GeSe (Pnma): the share of Se replaced by S required for a given band gap

The share of Se replaced by S at which the band gap of GeSe (Pnma) reaches 1.49 eV, within 0.02 eV, was determined by calculations with HSE06 in the unnamed plane-wave code. Structural relaxation had been carried out beforehand with r2SCAN+rVV10. Runs can only be carried out at the following settings: 0, 25, 50, 75 and 100 %.

The first run, at 75 %, gave 1.64 eV. Too high a value was obtained, and one run does not show which way to go. A second run at 25 % gave 1.49 eV. The tolerance is met by this value, so the search was concluded.